Which of 9 films that contain cadmium has an ionisation energy of 6.17 eV, within 0.04 eV, is determined by calculating the ionisation energy for one candidate at a time with PBE in the unnamed code.

Earlier calculations give the band gap of every candidate, as listed in the following table.

```
candidate,crystal structure,film,band gap (eV)
CdTe(10-10),wurtzite,16.2 Å,1.1
Cd5SeS4(11-20),R3m,6.3 Å,1.7
BeCdTeSe(11-20),P3m1,8.3 Å,1.8
Mg2ZnCdO4(010),Cm,5.1 Å,1.8
CdHgSeS(11-20),P3m1,6.5 Å,1.5
ZnCd3O4(010),C2/m,4.9 Å,0.0
Zn3CdS4(11-20),P3m1,3.9 Å,2.7
Zn2Cd2Te3Se(11-20),R3m,11.1 Å,1.3
CdPbTe2(10-10),R-3m,5.2 Å,0.6
```

A trend is known from earlier results for films that contain cadmium: a larger band gap mostly goes with a higher ionisation energy. It is applied here to guide the choice.

For Cd5SeS4(11-20), the first candidate, an ionisation energy of 5.85 eV is obtained.

As the last value lies below the target, BeCdTeSe(11-20), with a larger band gap of 1.8 eV, follows. It yields 5.63 eV.

The value obtained for BeCdTeSe(11-20) moved in the wrong direction, so the band gap alone does not decide the outcome. Further candidates are calculated. With the result too low, Zn3CdS4(11-20) is calculated next, as its band gap of 2.7 eV is larger. The value obtained is 6.18 eV.

The crystal sought is thereby found, and no further candidates are examined.